## Search over pressure for a chosen mean nearest-neighbour distance of TaNbCo6 (P4/mmm)

The task is to find the pressure at which the mean nearest-neighbour distance of TaNbCo6 (P4/mmm) reaches 2.508 Å, within 0.002 Å. Each run is a PET-OMAD-S calculation in UPET 0.3.1. Only the settings 0, 4, 8, 12 and 16 GPa are supported for runs.

The search starts at 0 GPa, where the result is 2.537 Å.

The current value is too high. Since pressure usually brings the atoms closer together, the next run uses 8 GPa, which gives 2.509 Å. The target of 2.508 Å is met within the tolerance after two runs.